At what biaxial strain in the (10-10) plane does the density of AlAgS2 (P3m1) reach 4.512 g/cm³, within 0.005 g/cm³? Calculations with r2SCAN in the unnamed plane-wave code answer the question. Runs were possible at a fixed set of values, namely -1, -0.5, 0, +0.5 and +1 %.

A first run at 0 % returns 4.502 g/cm³. So far the value is too low. Physics tells us that stretching a crystal usually lowers its density. That points the search toward -0.5 %. The run there gives 4.529 g/cm³. The target of 4.512 g/cm³ sits between two neighbouring settings, -0.5 % and 0 %. Both results stay outside the tolerance. So the search ends without a hit. The closest result belongs to 0 %: 4.502 g/cm³. A straight line between the two points meets the target at about -0.19 %.